Goal: among 12 crystals that contain germanium, find one with a transverse speed of sound of 2.708 km/s within 0.060 km/s. Each candidate is calculated in turn with SevenNet-0 using SevenNet 0.13.0. Each candidate's mean atomic mass is known in advance and listed below.

\begin{tabular}{lr}
\hline
candidate & mean atomic mass (u) \\
\hline
Hf2GeSnO8 (Pmmm) & 56.4 \\
GeO2 (C2/m) & 34.9 \\
Mn3CdGe2 (P6/mmm) & 70.4 \\
Co3IrSi3Ge (Pm) & 65.7 \\
ZrHfSiGeO8 (I-4m2) & 41.5 \\
Ti2SiGeO8 (I-4) & 27.0 \\
Li8TiGeO8 (Amm2) & 16.9 \\
Si3Ge3N8 (R-3m) & 29.6 \\
Ca6GeSnO2 (Fm-3m) & 46.4 \\
VMo3Si4Ge4 (Imm2) & 61.8 \\
SrGeO3 (cubic perovskite) & 41.6 \\
Zr2SiGeO8 (I-4m2) & 34.3 \\
\hline
\end{tabular}

Earlier results for crystals that contain germanium show that those with a higher mean atomic mass mostly have a lower transverse speed of sound. This guides the choice.

With GeO2 as the starting point, the result is 3.744 km/s. With the value too high, Hf2GeSnO8 is tried next for its higher mean atomic mass of 56.4 u. Result: 3.388 km/s. Since the result exceeds the target, Mn3CdGe2 follows, with a higher mean atomic mass of 70.4 u, and yields 2.402 km/s. Linear estimate: a mean atomic mass near 66.1 u. The closest remaining candidate is Co3IrSi3Ge at 65.7 u, which yields 2.680 km/s. The search ends here, after four runs: this crystal meets the target, 2.708 km/s.